The task: find, among 8 crystals of space group R32, one with a band gap of 3.227 eV, to within 0.070 eV. Each candidate is calculated separately with revPBE in GPAW. Geometry: relaxed with PBEsol before the calculations shown here.

The table below gives the mean atomic mass of all candidates. These values are known beforehand.

```
candidate  mean atomic mass (u)
BaHfBi2O6                    83
YGa2InO6                     44
BaSc2HfO6                    50
ZnSnO3                       46
ZrGa2PbO6                    53
BaSc2SnO6                    44
SrZrGa2O6                    41
YAl2InO6                     35
```

Earlier results for crystals of space group R32 show that a higher mean atomic mass mostly goes with a smaller band gap. This guides the choice.

1. We start with ZnSnO3. The result is 1.255 eV.
2. Below the target. Next candidate: SrZrGa2O6, with a lower mean atomic mass of 41 u. Result: 3.247 eV.

So this is the crystal we were looking for.